**Setting the longitudinal speed of sound of LiH (rock salt) by share of Li replaced by Na**

At which share of Li replaced by Na does the longitudinal speed of sound of LiH (rock salt) reach 6.04 km/s, within 0.20 km/s? PBEsol calculations in Quantum ESPRESSO 7.5 answer this. Only the settings 0, 25, 75 and 100 % can be computed.

At 25 %, the first run yields 8.64 km/s. One run cannot show the direction for a value above the target. A run at 75 % is added and gives 6.55 km/s. Still short of the target after a step in the right direction. Going on to 100 % gives 5.95 km/s. The value falls within the tolerance, and no further runs are needed. By interpolation, the setting for exactly 6.04 km/s is about 96.2 %.